This section determines the share of Ga replaced by Al for which Ga2AsP (P3m1) has a band gap of 1.145 eV, with a tolerance of 0.050 eV. The calculations were done with GPAW 26.7.0 at the rSCAN level. The crystal structures had been relaxed with PBE before these calculations. Calculations are available only at the following settings: 0, 33.3, 50, 83.3 and 100 %.

Run 1 at 33.3 % gives 1.530 eV. The result exceeds the target. A second run at 83.3 %, needed to establish the direction, yields 1.662 eV. Direction incorrect. The next run at 0 %, on the other side, gives 1.136 eV. The deviation from the target is within the tolerance, which ends the search. For exactly 1.145 eV, interpolation between the runs gives a setting of about 0.8 %.